**The change in volume per atom across sodium-doped crystals and the search for a target value**

Among 12 sodium-doped crystals, which one reaches a change in volume per atom of 1.022 %, within 0.200 %? We calculate the change in volume per atom with PET-OMat-S in UPET, candidate by candidate. For each candidate, earlier calculations provide the distance to the site's neighbours. These values are collected below.

```
candidate  crystal structure                      defect  mean distance to neighbours (Å)
Li2O            antifluorite  Na-doped, cell of 24 atoms                             2.15
Mg2PN3                Cmc2_1  Na-doped, cell of 48 atoms                             2.30
Ba2ZrHfO6             P4/mmm  Na-doped, cell of 30 atoms                             3.01
LiO                 P6_3/mmc  Na-doped, cell of 72 atoms                             2.26
HfW2             cubic Laves  Na-doped, cell of 24 atoms                             3.21
Mg2ZnCdO4             P4/mmm  Na-doped, cell of 32 atoms                             2.38
Mg2OsH6                Fm-3m  Na-doped, cell of 72 atoms                             2.41
Mg2CoO4               spinel  Na-doped, cell of 28 atoms                             2.25
HfTiN                   Cmmm  Na-doped, cell of 24 atoms                             2.31
Zr3HfC3N                 R3m  Na-doped, cell of 32 atoms                             2.42
KNbO3                   Amm2  Na-doped, cell of 30 atoms                             2.89
Rb2MgF4               I4/mmm  Na-doped, cell of 35 atoms                             2.31
```

Among sodium-doped crystals, a larger distance to the site's neighbours mostly goes with a smaller change in volume per atom. Earlier results show this. It guides which candidate to try next. The first candidate is Na-doped LiO. Its change in volume per atom comes out as 1.738 %. We are above the target. We pick a crystal with a larger distance to the site's neighbours. That is Na-doped Mg2OsH6, with 2.41 Å, and it gives 0.973 %. The target was 1.022 %. This crystal meets it, so the search stops here.